## The biaxial strain in the (0001) plane that gives InAlN2 (R3m) a chosen c-axis lattice thermal conductivity at 300 K

The target is a c-axis lattice thermal conductivity at 300 K of 61.0 W/(m K) for InAlN2 (R3m), within 0.5 W/(m K). The setting to vary is biaxial strain in the (0001) plane. Each run uses PBEsol in VASP 6.6.1. The settings at which a calculation may be performed are restricted to -1.6, -0.8, 0, +0.8 and +1.6 %.

The first run is at 0 %. It gives 63.5 W/(m K).
Too high so far. One point cannot show the trend. The next run is at -0.8 %, and it gives 65.7 W/(m K).
The last two runs give a straight line. That line hits the target at roughly +0.91 %. So the next run is at +0.8 %. It yields 60.7 W/(m K).
The value is close enough to the target. No further runs are needed.